Finding the strain along [11-20] under uniaxial stress that gives BN (P-6m2) a chosen minimum direct gap

Runs with LDA in CP2K are used to find the strain along [11-20] under uniaxial stress that brings the minimum direct gap of BN (P-6m2) to 4.20 eV, within 0.01 eV. The choice is limited to -3, -1.5, 0, +1.5 and +3 %, since runs are possible only there.

At +1.5 %, the first run gives 4.27 eV.

A second run is needed to find the direction, as the value is too high. At -1.5 % it gives 4.36 eV.

The last two runs, joined by a straight line, point to about +3.8 %. At +3 %, the nearest available setting, the value is 4.19 eV.

That lies close enough to the target of 4.20 eV, and the search stops here.

For reference, the runs are listed below in the order they were made.

<table>
<tr><th>strain (%)</th><th>minimum direct gap (eV)</th></tr>
<tr><td>1.5</td><td>4.27</td></tr>
<tr><td>-1.5</td><td>4.36</td></tr>
<tr><td>3</td><td>4.19</td></tr>
</table>